At which pressure does the lattice parameter a of AlCo (CsCl type) come to 2.792 Å, within 0.002 Å? This is determined below with PBEsol in SIESTA. The settings considered here are restricted to 0, 3, 6 and 9 GPa.

A first calculation at 0 GPa gives 2.830 Å.

It is known that pressure usually shortens the lattice parameters. With the current value too high, the calculation was therefore repeated at 6 GPa, which yielded 2.804 Å.

From a straight line through the two most recent results, the target is expected at about 8.8 GPa. The run is made at 9 GPa, the nearest available setting, and gives 2.792 Å.

The result is therefore sufficiently close to the target of 2.792 Å, and no further runs were needed.